**Setting the band gap of MnSbS2Br (C2/m) by means of the biaxial strain in the (001) plane**

At what biaxial strain in the (001) plane does the band gap of MnSbS2Br (C2/m) come to 1.23 eV, within 0.01 eV? Calculations with r2SCAN+rVV10 in VASP provide the answer. The structures used here had previously been relaxed with r2SCAN. I could run the calculations only at the following settings: -3, -2, -1 and 0 %.

A first run at 0 % resulted in 1.19 eV. At the extreme setting used first, the result came out too low. This left settings on one side only, and the following run, at -2 %, gave 1.33 eV.

A straight line through the last two runs reaches the target at about -0.6 %. The nearest available setting is -1 %, and it gave 1.26 eV. This search found no suitable setting. For the neighbouring settings -1 % and 0 %, the results lie on either side of 1.23 eV, each outside the tolerance. I take -1 %, at 1.26 eV, as the closest, and linear interpolation suggests about -0.6 %.